The aim is to find, among 11 crystals that contain silicon, one with a volume per atom of 14.28 Å³ within 0.10 Å³. Candidates are calculated one by one using revPBE+D4 in VASP 6.6.1. The mean atomic mass of each candidate is already known and is listed below.

| candidate | structure | mean atomic mass (u) |
|---|---|---|
| Ni2Si | P6_3/mmc | 48.5 |
| SiC | wurtzite | 20.0 |
| SiC | P6_3mc | 20.0 |
| TiSi2 | Fddd | 34.7 |
| SiC | zinc blende | 20.0 |
| HfSiO4 | I4_1/amd | 45.1 |
| TaSi2 | P6_422 | 79.0 |
| WSi2 | I4/mmm | 80.0 |
| SiO | CsCl type | 22.0 |
| MoSi2 | P6_222 | 50.7 |
| NiSi2 | fluorite | 38.3 |

In earlier results for crystals that contain silicon, crystals whose mean atomic mass is higher mostly have a volume per atom that is larger as well. This trend steers the search. First, SiC (wurtzite) is calculated, giving 10.17 Å³. As the value falls short of the target, a crystal with a higher mean atomic mass is chosen next. This is TaSi2, at 79.0 u, and the result is 14.22 Å³. That matches the target within the tolerance, and the search stops.